Among 11 crystals of space group P2/m that contain tin, we want the one that reaches a volume per atom of 21.876 Å³, within 0.600 Å³. We compute the volume per atom with PET-MAD-S 1.6 in UPET, one crystal after another.

We already know the mean atomic mass of every candidate, so we list it here:

| candidate | mean atomic mass (u) |
|---|---|
| CuAu3Sn4 | 141.16 |
| GeSn3O8 | 46.40 |
| SiSn3O8 | 42.68 |
| Ge2Sn4Te3Se3 | 103.32 |
| MgSnPb4S6 | 97.01 |
| SiGe2SnO8 | 35.00 |
| Cu3Au5Sn8 | 132.82 |
| CaCuAuSn2 | 107.60 |
| WGe4SnO8 | 51.50 |
| Cu2AuPdSn4 | 113.17 |
| HfSn3O8 | 55.22 |

Earlier results for crystals of space group P2/m that contain tin show that those with a higher mean atomic mass mostly have a larger volume per atom. We use that to pick which candidate to try.

First up is Cu2AuPdSn4. It comes out at 20.192 Å³. The result is below the target, so we go for a higher mean atomic mass. With Cu3Au5Sn8, at 132.82 u, we get 21.306 Å³. Here we find it: this is the crystal we are after.